Which strain along [1-100] under uniaxial stress gives Ag (R-3m) a transverse strain of -0.449 %, to within 0.100 %? Runs with PBEsol in VASP settle the question. Only the settings -3, -1.5, +1.5 and +3 % are available for runs.

The search begins at +3 %, which gives -1.013 %.

The current value is too low. From physics we know that a crystal that is stretched in one direction usually shrinks across it, so +1.5 % is the sensible next choice. It yields -0.503 %. This lies within the tolerance, so the search stops.